Using VASP 6.6.1 at the r2SCAN+D4 level, I search 8 crystals that contain aluminium for a band gap of 3.0 eV, with a tolerance of 0.1 eV, calculating one candidate at a time. The geometries come from an earlier relaxation with PBEsol, not from the method used for the properties. Below, the candidates are listed with their mean atomic mass, which is already known.

```
candidate,structure,mean atomic mass (u)
AlGaS3,Cm,38.58
Al2In3P5,I-4m2,55.33
AlInAsP,Pmm2,61.92
AlGaO3,Cm,28.94
AlGaSe3,Cm,66.72
AlGa2InO6,Cm,37.72
AlGaIn2Se6,P-6m2,80.02
AlGaIn2S6,R3,51.87
```

I guide the selection by a trend seen in earlier results for crystals that contain aluminium: a higher mean atomic mass mostly comes with a smaller band gap.

1. I start with AlInAsP, whose band gap comes out as 1.5 eV.
2. The value lies below the target, so I select AlGaS3, with a lower mean atomic mass of 38.58 u. I find 1.7 eV.
3. With the result below the target, I move to AlGaO3, whose mean atomic mass of 28.94 u is lower. The calculation gives 4.0 eV.
4. A straight line through the last two results puts the target at a mean atomic mass of about 33.13 u. Of the remaining candidates, AlGa2InO6 (37.72 u) comes closest and gives 3.0 eV.

The value agrees with 3.0 eV within the tolerance, so this crystal is the answer to the search.